Out of 9 point defects in crystals that contain oxygen, I want one whose change in volume per atom comes to 1.8 % within 0.2 %. The calculations use PBEsol in the unnamed plane-wave code, and I do them for one candidate at a time.

From earlier calculations I already have the distance to the site's neighbours of every candidate. They are listed here.

```
candidate   crystal structure                      defect  mean distance to neighbours (Å)
LaVO4                  P2_1/c   S-doped, cell of 24 atoms                             2.10
Ba3SnO                  Pm-3m   S-doped, cell of 40 atoms                             2.92
In2CdO4                spinel                      25% Mg                             2.12
Hf3N2O3                  Cmcm                     12.5% C                             2.18
Ta2O5                    Cmmm                       10% H                             1.95
In2Ge2O7                 C2/m                    16.7% Si                             1.64
BaSrTi2O6                 R3m  Ni-doped, cell of 40 atoms                             1.92
CaO2                     C2/c                       25% Y                             2.34
SrHfTiPbO6               Pmm2  Zr-doped, cell of 40 atoms                             2.08
```

For point defects in crystals that contain oxygen, earlier results link a larger distance to the site's neighbours to a larger change in volume per atom in most cases. That guided which candidate I took.

Starting with Hf3N2O3 with 12.5% C, I obtain a change in volume per atom of 0.5 %.

The value lies below the target, which points to a larger distance to the site's neighbours. The next candidate is CaO2 with 25% Y, with 2.34 Å, and it yields 1.9 %.

This crystal meets the criterion, so I stopped after two runs.